The aim here is to find the biaxial strain in the (0001) plane at which Ta4NbC5 (R-3m) has a mean nearest-neighbour distance of 2.2288 Å, to within 0.0006 Å, using PET-MAD-S 1.6 in UPET. We can run calculations at -1.5, -1, -0.5 and 0 %, and at no other settings.

At -1.5 %, the starting point, the result is 2.2173 Å. It is well established that stretching a crystal usually moves its atoms apart. With the current value too low, the sensible next choice is -0.5 %, and it yields 2.2246 Å.

A linear estimate from the last two results puts the target near +0.08 %. We therefore run at 0 %, the closest available setting, and obtain 2.2284 Å. The result falls within the tolerance, which completes the search in three runs.